For CdS (zinc blende), which thickness of a film with (110) faces gives an electron affinity of 4.43 eV? A result within 0.04 eV counts. We find out with HSE06@PBE in GPAW. We did not relax the structures with the same method. That step was done with PBE. Keep the available settings in mind. They are 4.2, 8.4, 12.6 and 16.8 Å, and nothing in between.

At 4.2 Å, the first run gives 3.66 eV. The first run sat at one end of the settings, and the value was too low. There is nowhere to go but the other way. So the next run uses 8.4 Å, which gives 4.14 eV. Right direction, not far enough. We continue to 12.6 Å and get 4.32 eV. We moved in the right direction but fell short. So we go on to 16.8 Å. It gives 4.43 eV. This is close enough to the target of 4.43 eV, and we stop after four runs.